**AlN (P4_2/mnm): lattice parameter a against share of Al replaced by Sc**

This search varies the share of Al replaced by Sc for AlN (P4_2/mnm). The target is a lattice parameter a of 5.44 Å, give or take 0.02 Å. The calculations use PET-OMat-S+D3(BJ) in UPET. Calculations can be done for 0, 25, 50 and 75 % and for no other setting.

We start at 75 %. The result is 5.66 Å. The first run at an extreme setting gave a value that was too high. This leaves settings on one side only. We therefore try 50 %. The result is 5.58 Å. Drawing a straight line through the last two results gives about 6 %. The nearest setting we can use is 0 %. There the value is 5.28 Å. A straight line through the last two runs reaches the target at about 27 %. The nearest available setting is 25 %. It gives 5.43 Å. The result lies within the tolerance. No further runs are needed.